### Solution: a crystal among crystals that contain aluminium with a set effective electron mass

Which of 13 crystals that contain aluminium has an effective electron mass of 0.34 mₑ, within 0.01 mₑ? The effective electron mass is calculated with r2SCAN in VASP, one candidate at a time. The crystal structures were relaxed beforehand with PBE.

The table below lists the minimum direct gap of every candidate, taken from earlier calculations.

```
candidate    structure  minimum direct gap (eV)
AlGaPN          Pmc2_1                     1.24
RbAlO2           Fd-3m                     4.09
Al6InAs6P         Imm2                     1.64
ScAlBi2O6       P4/mmm                     1.38
Al2GaBN4          P3m1                     3.69
Al2GaP2N         I-4m2                     0.74
ScAl2InN4         P3m1                     2.00
Al3Ga4InN8          Cm                     2.16
ScAlGa4N6         P3m1                     2.62
ScAlInN3          Imm2                     2.39
AlIn3N4          P-43m                     0.79
Al2Ga2InAs5         Cm                     1.00
Al3Ga2SbAs4        R3m                     0.33
```

The choice is guided by earlier results for crystals that contain aluminium, in which a larger minimum direct gap mostly comes with a larger effective electron mass.

For the first candidate, RbAlO2, the calculation gives 0.40 mₑ. Too high. A smaller minimum direct gap should help, so the next candidate is ScAlGa4N6, with a minimum direct gap of 2.62 eV. It gives 0.22 mₑ. A linear estimate based on the last two results points to a minimum direct gap of about 3.60 eV. We take Al2GaBN4, whose minimum direct gap of 3.69 eV is closest among those left, and get 0.34 mₑ. This crystal meets the target of 0.34 mₑ within the tolerance, so it is the one we wanted.